Looking for the biaxial strain in the (111) plane that gives ZnO (rock salt) a band gap of 0.836 eV (within 0.010 eV). Using TPSS in Quantum ESPRESSO. Relaxation was done separately, with PBE. The available settings are -2, -1, 0, +1 and +2 %. Nothing in between can be run.

Initial setting 0 %. Got 0.899 eV. Over the target. A second setting is needed, -1 %. Result is 0.929 eV. A line through the last two points hits the target near +2.1 %. Closest option is +2 %. Got 0.761 eV. From a straight line through the last two results: about +0.7 %. Nearest setting, +1 %, gives 0.832 eV. That is within the tolerance. We stop here.